### A wanted elastic constant C12 among crystals that contain ruthenium

The search is among 10 crystals that contain ruthenium. The target is an elastic constant C12 of 122.31 GPa, within 3.00 GPa. Calculations are made singly, with MACE-MPA-0 in MACE.

For each candidate, formation energy has already been calculated. The results are given in the table.

| candidate | formation energy (eV/atom) |
|---|---|
| Al2Ru (I4/mmm) | -0.6904 |
| TaCo3Ru3W (P4mm) | -0.0870 |
| TiAl2Ru3 (P4/mmm) | -0.7278 |
| PtRu7 (P-6m2) | 0.0191 |
| NbRuSi (half-Heusler) | -0.4234 |
| CoRh7Ru6 (P3m1) | 0.0367 |
| TiAl2Ru3 (P-3m1) | -0.7506 |
| CoNiRu2Si8 (R3m) | -0.3591 |
| Co2PdRu2Si10 (R3m) | -0.3370 |
| LaZnRu2 (P6_3/mmc) | -0.1725 |

For crystals that contain ruthenium, earlier results indicate that formation energy and elastic constant C12 mostly rise together. The candidates are chosen with this in mind.

A first calculation is made for PtRu7. It gives 203.15 GPa.

This is too high. So a crystal with a lower formation energy is taken next: Al2Ru, with -0.6904 eV/atom. It gives 127.36 GPa.

A linear estimate points to a formation energy of about -0.7377 eV/atom. Among the remaining crystals, TiAl2Ru3 (P4/mmm) is closest (-0.7278 eV/atom). For it, 123.47 GPa is found.

This is the crystal that was looked for, and the search ends.